Finding the share of In replaced by Ga that gives AlIn3O6 (R3) its target Young's modulus

The question for AlIn3O6 (R3) is at which share of In replaced by Ga its Young's modulus reaches 216.6 GPa, within 2.0 GPa. We answer it with MACE-MPA-0 calculations in MACE 0.3.16. Keep in mind that the calculations can only be done at 0, 33.3, 66.7 and 100 %.

At 100 %, the first result is 259.9 GPa.
Too high at the very first setting, which was already at the edge of the range. So the search can only continue on one side, and 66.7 % is the next stop. It returns 215.9 GPa.
That result is within the tolerance, which wraps up the search after two runs.